For ZrTiS4 (P-4m2) I looked for the pressure that gives a lattice parameter c of 5.92 Å, accepting a deviation of up to 0.01 Å. The calculations were done with LDA in GPAW. For this check, calculations are possible at 0, 4, 8, 12 and 16 GPa only, and I cannot add intermediate settings.

My first setting was 0 GPa, which gives 6.13 Å. It is known that pressure usually shortens the lattice parameters. The value I have is too high, so I stepped to 8 GPa on the appropriate side and obtained 5.97 Å.

A straight line through the last two runs reaches the target at about 10.5 GPa. The nearest available setting is 12 GPa, which gives 5.91 Å. That meets the target within tolerance. I ended the search after three runs.

The table below lists every run described above, in the order I made them.

\begin{tabular}{lr}
\hline
pressure (GPa) & c (Å) \\
\hline
0 & 6.13 \\
8 & 5.97 \\
12 & 5.91 \\
\hline
\end{tabular}